### Finding a crystal with the right ionisation energy among films with (100) faces

The task is to pick, from 13 films with (100) faces, the one whose ionisation energy is 7.0 eV within 0.2 eV. We work through the candidates one by one, using vdW-DF-cx in SIESTA. The geometry of each crystal comes from an earlier relaxation with PBEsol, a separate method. Before we start, it helps to look at the band gap of each candidate, which is known from earlier calculations.

```
candidate        crystal structure    film  band gap (eV)
NbAlO4(100)                   C2/m  17.4 Å          3.118
LiAgSe(100)                   P2_1  12.3 Å          1.437
TaPO5(100)                  P4/nmm   9.7 Å          2.469
NaZnAs(100)                 P4/nmm   4.1 Å          0.692
SnPb4Se5(100)               I4/mmm   4.3 Å          1.382
La2Si3N4O3(100)            P-42_1m   7.8 Å          1.736
HfO2(100)                 P4_2/nmc   5.3 Å          2.608
Zn4CdSe5(100)                I-4m2   6.1 Å          1.990
Ga3AsP2(100)                Cmc2_1   5.8 Å          0.994
NaNiO2(100)                   C2/m   5.0 Å          0.231
AlIn4As3P2(100)              I-4m2   4.2 Å          1.698
MgTaNbO6(100)              P-42_1m   7.1 Å          2.713
Sr4BiSb(100)                  I4mm   5.0 Å          0.268
```

For films with (100) faces, earlier results suggest that a larger band gap usually goes with a higher ionisation energy. This helps us decide which candidate to try. The first candidate is Zn4CdSe5(100), and its ionisation energy comes out as 5.5 eV. Since the value falls short, we look for a larger band gap. MgTaNbO6(100) has 2.713 eV, and its result is 7.8 eV. A linear estimate from the last two results suggests a band gap of about 2.462 eV. Among the crystals still left, TaPO5(100) is nearest, at 2.469 eV. Its result is 7.5 eV. The search is now finished, and it has not found the crystal we were after. From the rule behind the search and the values computed so far, the band gap should fall between 1.990 eV and 2.469 eV. Checking the remaining candidates shows that none of them is in this range. The nearest result came from TaPO5(100), at 7.5 eV.